Searching crystals that contain titanium for a target maximum zone-centre phonon frequency without LO shift

Which of 12 crystals that contain titanium has a maximum zone-centre phonon frequency without LO shift of 637.2 cm⁻¹, within 20.0 cm⁻¹? We calculate the maximum zone-centre phonon frequency without LO shift for one candidate at a time, with PET-OMat-S in UPET. Past calculations have worked out the bulk modulus for each of these crystals. The table below collects them.

\begin{tabular}{lrr}
\hline
candidate & structure & bulk modulus (GPa) \\
\hline
ZrTiWC2 & R3m & 209.23 \\
Sr2TiNbO6 & P4/mmm & 167.80 \\
TiCoNiSi3 & R3m & 151.44 \\
Ti3SeS2 & P-6m2 & 126.35 \\
Ca2TiRuO6 & P4/mmm & 173.75 \\
HfTi2SnO8 & P2 & 171.18 \\
TiNb3N2 & Imm2 & 189.52 \\
Ti2AlCu & P4mm & 115.22 \\
TiCu2W & P4/mmm & 167.64 \\
TiTaSi2Ge2 & C2 & 145.17 \\
Hf4Ti2SiGeO16 & P-4m2 & 203.20 \\
TiAl2Cu & Pmn2\_1 & 111.15 \\
\hline
\end{tabular}

A rule of thumb guides the next pick. In earlier results for crystals that contain titanium, those with a higher bulk modulus mostly have a higher maximum zone-centre phonon frequency without LO shift.

1. The search begins with HfTi2SnO8. The calculation gives 775.6 cm⁻¹.
2. The result is above the target. We turn to a crystal with a lower bulk modulus: TiCoNiSi3, at 151.44 GPa. Its result is 339.2 cm⁻¹.
3. A straight line through the last two results puts the target at a bulk modulus of about 164.92 GPa. Of the crystals left, TiCu2W comes closest, at 167.64 GPa. It gives 236.4 cm⁻¹.
4. The rule of thumb fails for TiCu2W. Its result lies further off. Clearly the bulk modulus is not the only factor, so the search goes on. To bring the value up, we need a higher bulk modulus. Sr2TiNbO6 has 167.80 GPa and gives 626.4 cm⁻¹.

This crystal is the one that was sought, and the search stops.